At which strain along [100] under uniaxial stress does the maximum zone-centre phonon frequency without LO shift of BN (Fmm2) come to 1461 cm⁻¹, within a tolerance of 5 cm⁻¹? Calculations with LDA, carried out in CP2K 2026.2, are used to answer this. Runs were possible at -2.4, -1.2, 0, +1.2 and +2.4 % only, and the discussion below is confined to these settings.

A first run is made at 0 %, yielding 1395 cm⁻¹. As the value falls short of the target and the direction of change is not yet known, a second run is carried out at -1.2 %. It gives 1429 cm⁻¹. From the last two runs, a linear estimate gives about -2.3 %. Of the available settings, -2.4 % lies closest, and it yields 1461 cm⁻¹. The result agrees with the target of 1461 cm⁻¹ to within the tolerance, so no further runs are required.

The entries below correspond to the runs just described and are given in the order of execution.

```
strain (%)	max. phonon at Γ, no LO shift (cm⁻¹)
0	1395
-1.2	1429
-2.4	1461
```